The task is to bring the band gap of HfSe2 (CdI2 type) to 0.18 eV, within 0.01 eV, by changing the shear strain between [11-20] and [1-100]. Each run is a rev-vdW-DF2 calculation in VASP 6.6.1. We can only run the calculation at 0, +1.12, +2.25 and +3.38 %. No other settings are available.

The first setting is 0 %. It gives 0.34 eV. The first run used the setting at one end of the range, and its result was too high. Only settings on one side remain. The next run uses +1.12 % and gives 0.29 eV. The linear estimate from the last two runs is about +3.6 %. The closest setting we can use is +3.38 %. There the result is 0.18 eV. This is close enough to 0.18 eV. The search ends after three runs.